# Tuning the transverse speed of sound of Li2S (antifluorite) by biaxial strain in the (110) plane

For Li2S (antifluorite), the biaxial strain in the (110) plane is adjusted until the calculated transverse speed of sound lies within 0.006 km/s of 4.495 km/s. All runs use PBEsol in Quantum ESPRESSO 7.5. Only the settings -1.5, 0, +1.5 and +3 % can be computed.

The search begins at 0 %, where the value obtained is 4.470 km/s. Since the result lies below the target and one run fixes no direction, a further run is made at +1.5 %. It yields 4.432 km/s. A straight line through the last two runs reaches the target at about -1.0 %. The nearest available setting is -1.5 %, which gives 4.493 km/s. The deviation from 4.495 km/s is within the tolerance. The search is complete after three runs.